Looking for a density of 7.32 g/cm³ within 0.30 g/cm³ among 11 crystals of two elements, calculating one candidate at a time with PBEsol in the unnamed code.

The candidates with their known mean atomic mass:

| candidate | structure | mean atomic mass (u) |
|---|---|---|
| Si2C3 | R3m | 18 |
| TiSi | NiAs type | 38 |
| ZrAl3 | Cu3Au type | 43 |
| LaBi | rock salt | 174 |
| HfCd3 | I4/mmm | 129 |
| ErAu | Cmcm | 182 |
| Cd2Ge | antifluorite | 99 |
| Nb3B2 | P4/mbm | 60 |
| Li2Ga | Cmcm | 28 |
| CsH | rock salt | 67 |
| MgZn2 | cubic Laves | 52 |

The choice is guided by earlier results for crystals of two elements, where a higher mean atomic mass mostly came with a higher density. The first run is ZrAl3, giving 4.24 g/cm³. Below target. Next is Cd2Ge, with a higher mean atomic mass (99 u). Result: 7.27 g/cm³. This is the crystal we were looking for, found after two runs.